**Biaxial strain in the (100) plane required for a target volume per atom in PdPt3Si3Ge (Pm)**

This entry documents a search for the biaxial strain in the (100) plane at which PdPt3Si3Ge (Pm) attains a volume per atom of 14.929 Å³ (tolerance 0.009 Å³), using PET-OMAD-S in UPET. Results exist for the settings -1.5, -1, -0.5 and 0 % only. Intermediate settings were not computed.

The search begins at 0 %, where the result is 15.102 Å³. As stretching a crystal usually gives it more volume, and the value obtained so far was too high, the search continued with −1 %. The result was 14.984 Å³. A straight line through the last two runs reaches the target at about −1.47 %. The nearest available setting is −1.5 %, which gives 14.923 Å³. As the result falls within the tolerance, the search is complete.

The following table gives all runs described above, in the order in which they were made.

```
strain (%)	volume per atom (Å³)
0	15.102
-1	14.984
-1.5	14.923
```